Using SevenNet-0 in SevenNet, we search for the share of Cd replaced by Mg that gives ZnCdO2 (P3m1) a shear modulus of 44 GPa, within 1 GPa. At settings other than 0, 33.3, 66.7 and 100 %, no runs could be done.

Starting at 66.7 % gives a value of 38 GPa. The value is too low. Since a single run does not show the direction, a second run follows at 100 %, giving 44 GPa. This is within the tolerance, so the search ended after two runs.